**Finding the pressure at which ZrHf2TiS8 (P-42m) reaches a chosen lattice parameter a**

For ZrHf2TiS8 (P-42m), the question is what pressure gives a lattice parameter a of 6.063 Å, within 0.008 Å. Runs at different settings were calculated in VASP 6.6.1 with LDA. Only a fixed set of settings is available for the runs, namely 0, 2.5, 5, 7.5 and 10 GPa.

Starting at 0 GPa, the calculated value is 6.080 Å.

Because pressure usually shortens the lattice parameters, and the value at this point is too high, it makes sense to move to 5 GPa. This run gave 6.002 Å.

Since the target falls between the values at 0 GPa and 5 GPa, a run is made at 2.5 GPa, which lies in between. This gives 6.040 Å.

In the end, no setting meets the tolerance. The target of 6.063 Å is bracketed by the neighbouring settings 0 GPa and 2.5 GPa, of which 0 GPa is closer, giving 6.080 Å. If the result changes linearly between them, the target would be reached at about 1.1 GPa.